# Searching crystals that contain titanium for a given density

There are 12 candidates, all crystals that contain titanium. The goal is a density of 4.0 g/cm³, with a tolerance of 0.1 g/cm³. Calculations use SevenNet-0 in SevenNet, one crystal at a time. For every candidate, the mean atomic mass is already known:

\begin{tabular}{lrr}
\hline
candidate & structure & mean atomic mass (u) \\
\hline
Ti3VO8 & Cmmm & 26.9 \\
TiNiSb & half-Heusler & 76.1 \\
TiNiSn & half-Heusler & 75.1 \\
Ti4CO & I4\_1md & 36.6 \\
SrYTiB2O7 & R3 & 29.8 \\
HfTi3S8 & P-4m2 & 48.2 \\
Sr2TiRuO6 & P4/mmm & 42.0 \\
TiCoO3 & R-3 & 31.0 \\
LiTiFeO4 & Imm2 & 24.9 \\
BaCaTi2O6 & I-42m & 36.9 \\
TiSi2 & Cmcm & 34.7 \\
ZrHfTiPb3O9 & Cm & 72.2 \\
\hline
\end{tabular}

Earlier results for crystals that contain titanium show a trend. Those with a higher mean atomic mass mostly have a higher density. This guides the choice. First up: Sr2TiRuO6, with a calculated density of 5.6 g/cm³. The result exceeds the target. So the search moves to a lower mean atomic mass, picking LiTiFeO4 (24.9 u). The result is 4.0 g/cm³. This is the crystal sought. The search ends after two runs.